### Determination of the pressure that yields a prescribed lattice parameter a in Si2C3 (R3m)

The aim is a lattice parameter a of 2.7759 Å for Si2C3 (R3m), with a tolerance of 0.0010 Å. The required pressure is located by a series of rev-vdW-DF2 calculations in VASP 6.6.1. The settings considered here are restricted to 0, 1.5, 3 and 6 GPa.

The first run, at 0 GPa, yields 2.7835 Å.

It is known that pressure usually shortens the lattice parameters. With the current value too high, the calculation was therefore repeated at 1.5 GPa, which yielded 2.7760 Å. This lies within the tolerance, and the search was concluded after two runs.